## Density of AlFeCo2 (Heusler) as a function of strain along [111] under uniaxial stress

Calculations with PBEsol in the unnamed code were used to find the strain along [111] under uniaxial stress that brings the density of AlFeCo2 (Heusler) to 7.456 g/cm³ within 0.007 g/cm³. The computed settings are restricted to -1.5, -0.75, 0, +0.75 and +1.5 %.

The first run, at −0.75 %, gives 7.518 g/cm³. Because stretching a crystal usually lowers its density and the present value is too high, setting 0 % was taken next. It gave 7.484 g/cm³.

Drawing a straight line through the last two points places the target at about +0.62 %. The run at +0.75 %, the nearest available setting, gives 7.451 g/cm³. This is within the tolerance, and the search ends after three runs.

The runs are collected below in the order in which they were made.

```
strain (%)  density (g/cm³)
−0.75                 7.518
0                     7.484
0.75                  7.451
```